Using VASP and rMS-RPBEl, a series of runs was performed on Ir (fcc) to locate the biaxial strain in the (110) plane at which its volume per atom equals 14.329 Å³ within 0.060 Å³. Calculations are available only at -3, -1.5, 0, +1.5 and +3 %.

At 0 %, the initial calculation yields 13.985 Å³. The result up to this point is too low. Given that stretching a crystal usually gives it more volume, the setting +1.5 % is taken next, and it gives 14.298 Å³. This value meets the target within the tolerance, and the search is therefore complete.